In this exercise, the formation energy of 15 crystals that contain zirconium is calculated one at a time with r2SCAN in the unnamed code until one comes within 0.100 eV/atom of -1.475 eV/atom.

The table below lists the mean nearest-neighbour distance of every candidate, taken from earlier calculations.

```
candidate    structure  mean nearest-neighbour distance (Å)
Zr2HfSnS2O6       Fmm2                                 2.08
Zr3TiN4O2         Amm2                                 1.97
Zr4Co7Ge6        Im-3m                                 2.50
ZrGeO4        I4_1/amd                                 1.81
Zr2HfTiO8          I-4                                 1.97
ZrGe3O8           Cmmm                                 1.91
ZrHfC2          P4/mmm                                 2.34
ZrB2            P6/mmm                                 2.07
ZrN          rock salt                                 2.29
ZrMoC2           P-6m2                                 2.22
Ba2CaZr3O9       P-3m1                                 2.25
Zr5Se4            I4/m                                 2.77
Zr2SnPbO6         Pmm2                                 2.12
ZrTiGe2O6         I4mm                                 1.94
Zr2Ta2ReW         C2/m                                 2.83
```

Among crystals that contain zirconium, earlier results show that a larger mean nearest-neighbour distance mostly goes with a higher formation energy. We use this to choose the next candidate.

First, Ba2CaZr3O9 is calculated, giving -3.529 eV/atom.

With the value below the target, Zr2Ta2ReW is chosen for its larger mean nearest-neighbour distance of 2.83 Å. It yields -0.246 eV/atom.

A straight line through the last two results puts the target at a mean nearest-neighbour distance of about 2.61 Å. Among the candidates left, Zr4Co7Ge6 comes nearest (2.50 Å), and it gives -0.542 eV/atom.

Since the result is too high, we pick a crystal with a smaller mean nearest-neighbour distance, namely ZrN (2.29 Å), and get -1.943 eV/atom.

From a linear estimate based on the last two results, the target lies near a mean nearest-neighbour distance of 2.36 Å. We take ZrHfC2 (2.34 Å) and get -1.100 eV/atom.

After five runs, the search stops without a match. The results so far and the rule behind the search say that the wanted crystal should have a mean nearest-neighbour distance between 2.29 Å and 2.34 Å. None of the untried candidates falls in that range. The closest result was that of ZrHfC2, with -1.100 eV/atom.